Calculations with r2SCAN in VASP serve to find the biaxial strain in the (100) plane at which the minimum direct gap of ZrSiO4 (I4_1/amd) equals 5.42 eV within 0.01 eV. Calculations are available only at 0, +0.5, +1 and +1.5 %.

Starting at +1 %, the result is 5.39 eV.

The value falls short of the target, and the way to go is not yet known. A run at +1.5 % gives 5.36 eV.

By a linear estimate from the last two runs, the target lies at about +0.50 %. The nearest setting, +0.5 %, yields 5.42 eV.

The search thus ends after three runs, the target of 5.42 eV being met within the tolerance.

The runs described above are listed below in the order in which they were made.

```
strain (%)  minimum direct gap (eV)
1                              5.39
1.5                            5.36
0.5                            5.42
```